This search looks for the biaxial strain in the (001) plane that brings the in-plane stress of Al2Ga3InN6 (Cm) to 3.006 GPa within 0.600 GPa, using UPET 0.3.1 with PET-OMat-S+D3(BJ). You can choose from -2, -1, +1 and +2 %. Other settings cannot be run.

Our first setting is +2 %, which gives 6.096 GPa. The current result is too high. It is known that more stretching needs more tensile stress, so the search continues with +1 %. This gives 3.162 GPa. The result falls within the tolerance, which completes the search.